Minimum direct gap among crystals that contain antimony

The question was which of 13 crystals that contain antimony had a minimum direct gap of 2.52 eV, within 0.09 eV. The minimum direct gap was calculated for one candidate at a time with HSE06@PBE in GPAW 26.7.0. Structural relaxation had been done beforehand with PBE+D3(BJ).

Each candidate's mean atomic mass had been known before the search and is given here.

| candidate | structure | mean atomic mass (u) |
|---|---|---|
| SbSeI | Pnma | 109.21 |
| BiSbS3 | P2_1/m | 85.38 |
| Sb4Se3S3 | Pmc2_1 | 82.01 |
| Sb4S3O3 | C2 | 63.12 |
| Bi2SbAsTe5Se | Pm | 133.16 |
| SbI3Cl8 | P-1 | 65.51 |
| Sb2S3 | R-3m | 67.94 |
| HfSb2H2O6 | P-3m1 | 47.27 |
| InBi2SbS6 | Cm | 84.69 |
| HgSbS3 | P-1 | 83.71 |
| GaB5Sb3N3 | C2 | 44.26 |
| Bi2Sb2Te5Se | Cm | 137.85 |
| Bi3SbTe3S3 | Pm | 122.77 |

Earlier results for crystals that contain antimony showed that those with a higher mean atomic mass mostly had a smaller minimum direct gap, and this guided the choice of candidates. For the first candidate, HfSb2H2O6, the result was 4.72 eV. A candidate with a higher mean atomic mass was needed because the result was too high. SbSeI, with 109.21 u, gave 1.98 eV. The result was too low, so a crystal with a lower mean atomic mass was taken next: BiSbS3, whose mean atomic mass is 85.38 u. It gave 0.94 eV. BiSbS3 went against the expected trend, moving away from the target, which showed that more than the mean atomic mass mattered. To raise the value, Sb4S3O3 was calculated next, its mean atomic mass being 63.12 u and thus lower. The result was 2.54 eV. This crystal matched the target of 2.52 eV, and the search was ended after four runs.